To settle which thickness of a film with (110) faces yields an electron affinity of 1.078 eV for CsBr (CsCl type), within 0.005 eV, a series of HSE06@PBE calculations was run in GPAW 26.7.0. The structures themselves were not optimized in this step but had already been relaxed with PBEsol. Because runs can only be performed at 6, 9, 12 and 15 Å, the question comes down to choosing among these settings.

At 12 Å, the opening run comes out at 0.997 eV.

That is too low, but a single run does not reveal which way to go, so a second run follows at 6 Å. It gives 1.075 eV.

This is within the tolerance of the target value, so no further runs are needed.